For Fe7Ni (Cmmm), the biaxial strain in the (001) plane giving a maximum atomic spin moment of 2.47 μB within 0.01 μB is sought through PBEsol calculations in VASP. Runs are available at 0, +1.2, +2.4 and +3.6 % and at no intermediate values.

We start at 0 % and obtain 2.34 μB. Here the first setting, taken from one end of the range, gave too low a result. Consequently, the search moves to +2.4 %, which gives 2.44 μB. The linear estimate from the last two runs is about +3.1 %. At +3.6 %, nearest to it, the result is 2.47 μB. This lies within the tolerance of the target, so the search ends after three runs.